## The strain along [100] under uniaxial stress required for a chosen band gap in Li4BrCl3 (Cmmm)

Our task is to locate the strain along [100] under uniaxial stress that brings the band gap of Li4BrCl3 (Cmmm) to 6.62 eV, within 0.01 eV, by means of HSE06@PBE calculations in GPAW. The structures on which these results rest had been relaxed with PBE beforehand. Runs may be carried out at -3, -2, -1 and 0 %, and at no other settings.

At 0 %, the initial run gives 6.57 eV. The first run was placed at one end of the range of settings, and its result came out too low. Only settings on one side are left to try, so the search moves to -2 %, which gives 6.68 eV.

A linear estimate from the last two results places the target near -0.9 %. We therefore run at -1 %, the nearest setting available, and obtain 6.62 eV. This lies within the tolerance of the target, and the search ends here after three runs.